Using PBEsol in GPAW, I look for the share of Ga replaced by B at which GaAlAs2 (P3m1) reaches a maximum zone-centre vibration frequency of 609.56 cm⁻¹, within 6.00 cm⁻¹. Runs are available at 0, 33.3, 66.7 and 100 % and at no other settings.

I start at 0 % and obtain 354.09 cm⁻¹. My first run used the setting at one end of the range, and its result came out too low. That leaves only settings on one side, so I ran 33.3 % next, which gives 580.07 cm⁻¹. The value moved the right way but stopped short, so I try 66.7 %, further along. It gives 609.29 cm⁻¹. This meets the target within the tolerance, which ends the search after three runs.